**Finding the strain along [100] under uniaxial stress at which ZnBeS2 (P-4m2) has a desired band gap**

To establish the strain along [100] under uniaxial stress at which the band gap of ZnBeS2 (P-4m2) equaled 2.835 eV to within 0.020 eV, a series of LDA calculations was run in GPAW. Only the settings -3.6, -2.4, -1.2 and 0 % were available for the calculations.

The search began at -1.2 %, which gave 2.710 eV.

As the value lay below the target and its dependence on the setting was not yet known, a second point at 0 % was calculated. It gave 2.832 eV.

The target of 2.835 eV was thus met within the tolerance, and no further runs were made.